Determination of the biaxial strain in its plane that yields a prescribed ionisation energy in PtS2 (single layer)

Calculations with HSE06@PBE in GPAW are used to find the biaxial strain in its plane for which PtS2 (single layer) attains an ionisation energy of 7.00 eV, to within 0.01 eV. The crystal structures had previously been relaxed with PBE. The settings considered here are restricted to 0, +1.2, +2.4 and +4.8 %.

The first run, at +4.8 %, yields 6.78 eV.

The first calculation used the setting at one end of the range and gave a value below the target. The search was accordingly restricted to the remaining side, where +2.4 % yielded 6.92 eV.

A straight line through the last two runs reaches the target at about +1.0 %. The nearest available setting, +1.2 %, gives 7.00 eV.

The result is therefore sufficiently close to the target of 7.00 eV, and no further runs were needed.